Using PW91 in SIESTA 5.4.2, we calculate the band gap of 12 crystals that contain scandium one by one until we find a band gap of 1.47 eV within 0.10 eV. Before the calculations, all structures were relaxed with a different method, PBE.

The mean atomic mass is already known for every candidate and is listed below.

| candidate | structure | mean atomic mass (u) |
|---|---|---|
| ScGaN2 | Pmmn | 35.67 |
| ScAlO3 | R-3c | 23.99 |
| LaYSc2O6 | P-3m1 | 41.37 |
| ScTaPb2O6 | P4/mmm | 73.63 |
| YScO3 | P6_3/mmc | 36.37 |
| CaSc2Si2O8 | P-3c1 | 24.17 |
| Sc2AlGaS6 | R3 | 37.90 |
| ScAlGaInS6 | R3 | 44.88 |
| NaScZr2O6 | I-42m | 34.64 |
| ScAlGa2In2N6 | Cm | 43.76 |
| Sc2GaFe3 | P6_3/mmc | 54.53 |
| Sc4Ti3O12 | R-3 | 27.13 |

What we know from crystals that contain scandium is that a higher mean atomic mass tends to come with a smaller band gap. The choice of candidates follows from this.

We start with ScAlO3 and obtain 3.93 eV.

That is too high, so the next candidate has a higher mean atomic mass: ScAlGaInS6, with 44.88 u. It gives 1.55 eV.

That makes it the crystal we set out to find.